Selecting among crystals that contain nitrogen by their effective hole mass

The aim is to find, among 9 crystals that contain nitrogen, a crystal whose effective hole mass is 1.29 mₑ to within 0.01 mₑ. Candidates were calculated one after another using rSCAN in VASP 6.6.1. The geometries were taken from an earlier relaxation performed with r2SCAN. The following table lists the band gap of each candidate, taken from earlier calculations.

```
candidate   structure  band gap (eV)
YSc4AlN6           Cm          0.533
Al5GaP4N2          Cm          0.587
YScGaN3          Imm2          1.343
ScGa2In3N6         C2          1.347
AlGaIn6N8        P3m1          0.690
ScIn3Bi2N6         C2          0.710
Si2SnN4        P2_1/m          2.671
YZrNO2           Pmma          1.287
Sc3In2N5         Immm          1.410
```

Within crystals that contain nitrogen, the band gap and the effective hole mass have mostly risen together in earlier results, those with a larger band gap having a larger effective hole mass. The next candidate is chosen accordingly. The value obtained for YZrNO2, the starting candidate, is 0.52 mₑ. As the result falls short of the target, the search moves to a larger band gap. The next candidate, Si2SnN4 (2.671 eV), yields 1.29 mₑ. Since the value is within the tolerance, this crystal is identified as the one sought, and no further candidates need to be examined.